At which strain along [010] under uniaxial stress does the volume per atom of Al4GaInN6 (Cm) reach 11.33 Å³, within 0.01 Å³? Runs with PBEsol in VASP answer this. Runs are restricted to -2.25, -1.5, -0.75 and 0 %, and the search is confined to these settings.

The first run, at 0 %, gives 11.37 Å³. It is known that stretching a crystal usually gives it more volume. Because the current value is too high, the next run used −1.5 % and obtained 11.29 Å³. A linear estimate puts the target at roughly −0.75 %, so the next run is at −0.75 %, the closest setting. It gives 11.33 Å³. Since the result is within the tolerance, the search ends.